**Finding the biaxial strain in the (001) plane at which Ba2SnO4 (I4/mmm) reaches a target in-plane stress**

The question addressed here is which biaxial strain in the (001) plane brings the in-plane stress of Ba2SnO4 (I4/mmm) to 1.180 GPa, to within 0.300 GPa, and it is answered by a series of PET-OMat-S calculations with UPET 0.3.1. Only the settings -1.6, -0.8, +0.8 and +1.6 % are admissible in the runs, which means that the search proceeds over these values alone.

At −1.6 %, the starting point of the search, the result is −2.997 GPa. As the current result is too low and more stretching needs more tensile stress, the search continues on the side this indicates, with −0.8 %. That run gives −1.446 GPa. A linear estimate based on the two latest runs puts the target near +0.55 %. Running at +0.8 %, the nearest available setting, we obtain 1.305 GPa. That is close enough to the target, so the search stops at this point, having taken three runs.

All calculations made in the course of this search appear in the table below, in the order in which they were run.

```
strain (%)  in-plane stress (GPa)
−1.6                       −2.997
−0.8                       −1.446
0.8                         1.305
```